The aim here is to find the biaxial strain in the (001) plane at which the density of VWC2 (Pmm2) reaches 11.12 g/cm³, to within 0.04 g/cm³. This was done with calculations using r2SCAN in VASP. For this part of the report, the only settings that could be modelled were -4.5, -3, -1.5 and 0 %.

The first run, at 0 %, gives 10.87 g/cm³.

It is known that stretching a crystal usually lowers its density. As the result up to this point was too low, this pointed towards -1.5 %, which gave 11.09 g/cm³.

This lies close enough to the target of 11.12 g/cm³, and the search was therefore stopped after two runs.